For MoSeS (P-6m2), the strain along [11-20] under uniaxial stress is varied until the volume per atom equals 18.07 Å³ within 0.01 Å³. Each run is an LDA calculation in VASP 6.6.1. The set of permitted settings is -1.5, -1, -0.5 and 0 %. Runs outside this set are not possible.

The search starts at -1.5 %, which gives 18.05 Å³.

Status: too low. Because stretching a crystal usually gives it more volume, the search moves to -0.5 %, which yields 18.16 Å³.

With the target between the results at -1.5 % and -0.5 %, the intermediate setting -1 % is run next and gives 18.11 Å³.

The results for the adjacent settings -1.5 % and -1 % enclose 18.07 Å³, yet each lies outside the tolerance. The closest result belongs to -1.5 % and amounts to 18.05 Å³. Joining the two results by a straight line gives an estimate of about -1.33 % for the target.